Which of the 9 crystals that contain indium has an effective electron mass within 0.01 mₑ of 0.46 mₑ? I calculated the candidates in turn with SCAN, using GPAW. Before these calculations, the structures were relaxed with a different method, PBE.

Earlier calculations provide the band gap for every candidate, as shown in the following table.

| candidate | structure | band gap (eV) |
|---|---|---|
| YScAlInO6 | R3 | 4.2 |
| ScInN2 | P3m1 | 1.6 |
| ZnIn4HgS8 | F-43m | 1.1 |
| AlIn5P6 | P3m1 | 1.1 |
| GaIn3S6 | R3 | 0.6 |
| Sc2GaInO6 | R3 | 3.6 |
| ZnIn2S4 | spinel | 1.6 |
| In2HgS4 | spinel | 0.7 |
| AlGaInN3 | Cm | 1.6 |

As a guide, earlier results for crystals that contain indium suggest that a larger band gap usually goes with a larger effective electron mass, and candidates are chosen on that basis. The calculation for GaIn3S6, the first candidate, gives 0.08 mₑ. That is too low, so the next candidate should have a larger band gap: YScAlInO6, at 4.2 eV. It gave 0.46 mₑ. The result agrees with 0.46 mₑ, which identifies this crystal as the one sought.